We asked at which biaxial strain in the (0001) plane the in-plane stress of YFe3 (R-3m) reaches -1.46 GPa, to within 0.30 GPa, and answered this with PBE calculations in VASP. Only the settings -1.6, -0.8, +0.8 and +1.6 % are accessible in these calculations.

The first run, at -1.6 %, gives -3.23 GPa.

At this point the value is too low. It is known that more stretching needs more tensile stress. Following this, we chose -0.8 %, which gives -1.53 GPa. This value is close enough to the target of -1.46 GPa, and no further runs are needed.